To find a crystal among 10 crystals of three elements whose band gap equals 1.59 eV within 0.09 eV, we calculated the band gap candidate by candidate using LAK in VASP. The structures entering the calculations were taken from an earlier relaxation with PBE. The known values of the mean atomic mass for the candidates are collected in the following table.

| candidate | structure | mean atomic mass (u) |
|---|---|---|
| Sc2AlN3 | Immm | 26.49 |
| TaNbP2 | C2 | 83.95 |
| La3AlC | Pm-3m | 91.14 |
| Mg3SiO5 | R3m | 20.11 |
| InBP2 | P-4m2 | 46.89 |
| CsNi2Se2 | I4/mmm | 81.65 |
| Zn3SnTe4 | P4/mmm | 103.16 |
| Al2Ga3P5 | I-4m2 | 41.80 |
| NaBiO2 | C2/c | 65.99 |
| TaReSi4 | C2/m | 79.92 |

Since earlier results for crystals of three elements show that a smaller band gap is mostly found where the mean atomic mass is higher, the search was directed accordingly.

The initial calculation, for Mg3SiO5, gives 3.07 eV.

This is above the target, so we turned to a crystal with a higher mean atomic mass, namely NaBiO2 (65.99 u), which gives 1.64 eV.

With agreement within the tolerance, this crystal is the one sought, found after two runs.